For C (P6_3/mmc), the biaxial strain in the (0001) plane is to be found at which the in-plane stress equals -11.64 GPa within 3.00 GPa. To this end, a series of calculations is performed in CP2K with PBE. Runs were possible at -2, -1, +1 and +2 % only, and the discussion below is confined to these settings.

At +1 %, the initial calculation yields a value of 12.14 GPa. At -1 %, the calculation gives -13.38 GPa. This setting was selected because the preceding value was too high and because more stretching needs more tensile stress. The deviation from the target is within the tolerance. The search is accordingly complete after two runs. An interpolation between the runs places the exact value of -11.64 GPa at approximately -0.86 %.